I wanted one of 11 crystals that contain silicon with an elastic constant C11 of 505.80 GPa, within 10.00 GPa. The candidates were calculated one by one with MACE-MPA-0 in MACE 0.3.16.

For each candidate, the volume per atom is already available from earlier calculations:

| candidate | structure | volume per atom (Å³) |
|---|---|---|
| Co2Pt3Si10 | I4/mmm | 14.96 |
| Mg3ZnSi2O8 | R-3m | 9.86 |
| Fe4Si3Sn | R3 | 12.38 |
| NbWSiC | P4/mmm | 13.43 |
| RuSi2 | fluorite | 15.28 |
| CoNi2Ir3Si3 | P3m1 | 13.94 |
| V4Ni4Si3Pb | P-43m | 14.78 |
| LaCo2SiGe | I4mm | 16.64 |
| Ca2TiSiO6 | P4/mmm | 10.51 |
| Sr3SiSe | P3m1 | 35.34 |
| Si5PbN8 | R-3m | 9.64 |

Among crystals that contain silicon, the earlier data show volume per atom and elastic constant C11 mostly moving in opposite directions: a larger volume per atom usually means a lower elastic constant C11. The choice of candidates follows that.

The first calculation is for LaCo2SiGe. It gives 194.24 GPa.

Too low means going to a smaller volume per atom. For Si5PbN8 (volume per atom 9.64 Å³) the result is 505.80 GPa.

This crystal fits 505.80 GPa, which means the search is over after two runs.